Among 11 crystals of space group Cm, we seek one whose band gap is 2.1 eV within 0.1 eV, calculating candidates one by one with MS2 in GPAW. Before these calculations, the geometries were relaxed with PBE. Known values of mean atomic mass for the candidates are as follows.

| candidate | mean atomic mass (u) |
|---|---|
| AlGa2InAs4 | 72.62 |
| GaAlN2 | 31.18 |
| AlGa2InSb4 | 96.04 |
| AlGa2N3 | 34.74 |
| Al2GaAs2P | 50.75 |
| VCoNiRuSi8 | 41.19 |
| AlGa2InP4 | 50.64 |
| Al2GaP3 | 36.10 |
| In4B3P7 | 50.61 |
| Na2Bi2TeS3 | 85.97 |
| AlIn2BN4 | 40.43 |

The choice is guided by earlier results for crystals of space group Cm: in these, a higher mean atomic mass mostly comes with a smaller band gap.

Calculation starts with VCoNiRuSi8, whose band gap comes out at 0.0 eV. A value that is too low calls for a lower mean atomic mass, so GaAlN2, whose mean atomic mass is 31.18 u, is calculated next, giving 3.1 eV. Following a straight line through the two latest results, the target lies at a mean atomic mass near 34.41 u, so AlGa2N3 (34.74 u), the nearest remaining candidate, is tried and gives 2.5 eV. The next candidate, AlIn2BN4, has a higher mean atomic mass of 40.43 u, chosen because the last result was too high. Its result is 0.7 eV. A linear estimate from the last two results places the target near a mean atomic mass of 36.00 u. The closest remaining candidate is Al2GaP3 (36.10 u), which yields 2.1 eV. The search therefore ends here, with this crystal as the one sought.